The question here is at which shear strain between [001] and [110] the minimum direct gap of BaSrHf2O6 (P4/mmm) reaches 3.750 eV, within 0.020 eV. We answer it with calculations using LDA in SIESTA 5.4.2. The structures used here are not relaxed with the same method. They were relaxed earlier with r2SCAN. Calculations are available only at the following settings: 0, +2.25, +4.5 and +6.75 %.

The search begins with a run at +6.75 %. The result is 3.311 eV. The first run was made at an extreme setting, and the result was below the target. Only one side of the range is left to try. With +2.25 % the value is 3.625 eV. The last two runs, joined by a straight line, point to about +0.5 %. The nearest available setting is 0 %. It gives 3.758 eV. This is within the tolerance, so the search stops here.